We are looking for a crystal among 12 films that contain arsenic whose electron affinity is 3.5 eV, to within 0.1 eV. Each candidate is calculated with PBE in SIESTA, one after the other. We did not relax the structures with the same method. They had been relaxed with PBEsol before these calculations. Below are the values of band gap for all candidates, as obtained in earlier calculations.

| candidate | crystal structure | film | band gap (eV) |
|---|---|---|---|
| Al3In2As3P2(11-20) | R3m | 8.1 Å | 1.27 |
| In2AsP(11-20) | R3m | 8.5 Å | 1.25 |
| Al3Ga2As4P(100) | I-4m2 | 8.0 Å | 1.08 |
| AlGaInAs3(11-20) | P3m1 | 8.2 Å | 1.17 |
| RbCd4As3(11-20) | R-3m | 4.5 Å | 1.27 |
| In3AsPN(11-20) | P3m1 | 4.0 Å | 1.70 |
| LiBeAs(100) | P4/nmm | 7.5 Å | 1.31 |
| GaInSbAs(11-20) | P3m1 | 6.5 Å | 0.73 |
| AlIn4As2P3(11-20) | R3m | 6.2 Å | 0.59 |
| AlInAs2(11-20) | R3m | 4.2 Å | 1.81 |
| AlAs(10-10) | wurtzite | 6.9 Å | 1.63 |
| GaAs(10-10) | wurtzite | 3.5 Å | 1.85 |

Within films that contain arsenic, earlier results link a larger band gap to a smaller electron affinity in most cases. This relation shapes the choice of candidates.

The first candidate is GaInSbAs(11-20), and its electron affinity comes out as 4.2 eV.

The target lies lower, so we went to a crystal with a larger band gap: AlGaInAs3(11-20), at 1.17 eV, which gives 3.9 eV.

The last two results define a straight line that reaches the target at a band gap of about 1.76 eV. Among those left, AlInAs2(11-20) is closest (1.81 eV), and its result is 3.4 eV.

This is within the tolerance, so this crystal is the one sought.